Which of 10 crystals that contain silicon reaches a formation energy of -2.83 eV/atom, within 0.10 eV/atom? MACE-MPA-0 calculations in MACE test one candidate at a time.

The mean nearest-neighbour distance of every candidate is known from earlier calculations and listed below.

| candidate | mean nearest-neighbour distance (Å) |
|---|---|
| TiSiO4 (Pmmm) | 1.85 |
| CoCuSiGe (Pm) | 2.32 |
| PdRu3Si4 (Amm2) | 2.44 |
| SiGe7 (Amm2) | 2.44 |
| Al4Ga4Si3GeO20 (P1) | 1.74 |
| Ni3RuSi8 (P4/mmm) | 2.36 |
| Si2GeN4 (Imma) | 1.83 |
| La2CuAgSi2 (P-6m2) | 2.74 |
| HfIn4Si2GeO14 (Cm) | 1.81 |
| Si2Pb (P3m1) | 2.50 |

The choice is guided by earlier results for crystals that contain silicon: a larger mean nearest-neighbour distance has mostly come with a higher formation energy.

Starting with La2CuAgSi2, the calculated formation energy is -0.56 eV/atom. To come down, the next choice is TiSiO4, whose mean nearest-neighbour distance of 1.85 Å is smaller. It gives -2.90 eV/atom. The result meets the target of -2.83 eV/atom, which ends the search with this crystal.